## Search for a target effective hole mass among crystals of space group Imm2

The aim is a crystal among 8 crystals of space group Imm2 whose effective hole mass is 0.23 mₑ, within 0.02 mₑ. The effective hole mass is obtained with TPSS in VASP for one candidate after another. Below is the band gap of each candidate, taken from earlier calculations.

```
candidate  band gap (eV)
Mg3Te2Se            2.33
Ga3As2P             0.86
Al3AsP2             1.54
Al3P2N              0.43
Zn3Te2Se            1.23
Cd3Te2Se            0.67
SiGe2SnO8           1.63
Al3As2P             1.51
```

Earlier results for crystals of space group Imm2 show that those with a larger band gap mostly have a larger effective hole mass. This trend guided the choice of candidates.

For Al3As2P, the first candidate, the effective hole mass comes out as 0.33 mₑ. The target lies below this value, so Zn3Te2Se, at a smaller band gap of 1.23 eV, is calculated next: 0.22 mₑ. This crystal satisfies the target, and no further candidates are needed.